Question: which of 13 crystals that contain arsenic has a maximum zone-centre phonon frequency without LO shift of 422.5 cm⁻¹, within 10.0 cm⁻¹? The maximum zone-centre phonon frequency without LO shift is calculated with optB88-vdW in SIESTA 5.4.2, one candidate at a time. The mean atomic mass of each candidate is already known:

```
candidate              mean atomic mass (u)
Al3Sb2As (I-4m2)                         67
AlGa2SbAs2 (I-4m2)                       73
NaSrAs (half-Heusler)                    62
Cd2AsI (R3m)                            107
Cd2AsBr (R3m)                            95
In2AsP (P-4m2)                           84
Li2PbAsN (P4/mmm)                        62
Al4As3P (Amm2)                           45
AsP3 (Cm)                                42
Zn2Ni2SbAs (P4mm)                        74
NaAs (P4/mmm)                            49
GaBAsP (R3m)                             47
Bi3As (Cm)                              175
```

The choice rests on earlier results for crystals that contain arsenic. In these, the maximum zone-centre phonon frequency without LO shift mostly falls as the mean atomic mass rises.

1. Start with NaAs. Result: 223.4 cm⁻¹.
2. The last result is too low. So a crystal with a lower mean atomic mass is next: AsP3, with 42 u. It gives 423.6 cm⁻¹.

This crystal matches the target 422.5 cm⁻¹. The search stops after two runs.